# Finding the pressure at which Ni3Sn4 (C2/m) reaches a target lattice parameter c

Here the pressure is varied until the lattice parameter c of Ni3Sn4 (C2/m) comes to 5.0442 Å, allowing 0.0090 Å either way. Each run is an LDA calculation in CP2K. Of all the settings one might want, only 0, 5, 10, 15 and 20 GPa can actually be computed.

The first calculation is at 0 GPa and yields 5.1381 Å. Here it helps to recall that pressure usually shortens the lattice parameters. The value is currently too high, so the next run uses 5 GPa and gives 5.0846 Å.

A straight line through the last two runs reaches the target at about 8.8 GPa. The nearest available setting is 10 GPa, which gives 5.0392 Å. That counts as a match for the target, and the search is finished after three runs.